### Determination of the pressure that yields a prescribed lattice parameter a in Si2CO6 (C222)

For Si2CO6 (C222), the pressure giving a lattice parameter a of 4.847 Å within 0.007 Å is searched for, using PBEsol as implemented in VASP. The settings considered here are restricted to 0, 2.5, 5 and 7.5 GPa.

Starting at 0 GPa, the calculation gives 4.900 Å. It is known that pressure usually shortens the lattice parameters. With the current value too high, the calculation was therefore repeated at 2.5 GPa, which yielded 4.863 Å. Although the value moved toward the target, it did not reach it, and the search is continued at 7.5 GPa, which gives 4.788 Å. As 2.5 GPa and 7.5 GPa give values on either side of the target, the setting 5 GPa between them is examined, yielding 4.826 Å. The search therefore ends without a suitable setting. Although 4.847 Å is bracketed by the results for 2.5 GPa and 5 GPa, neither is close enough. 2.5 GPa comes nearest, giving 4.863 Å. By linear interpolation, the target would be reached at about 3.6 GPa.